The target was a lattice parameter a of 3.827 Å for Sn2Se3S (P3m1), within 0.002 Å, reached by varying the share of Sn replaced by Bi. The calculations used PET-OMat-S+D3(BJ) in UPET 0.3.1. Runs were possible only at 0, 5.56, 12.5 and 25 %.

A first calculation at 5.56 % returned 3.823 Å.

Too low, but one point did not fix the direction. A second run at 12.5 % gave 3.827 Å.

That met the target of 3.827 Å within the tolerance, which closed the search.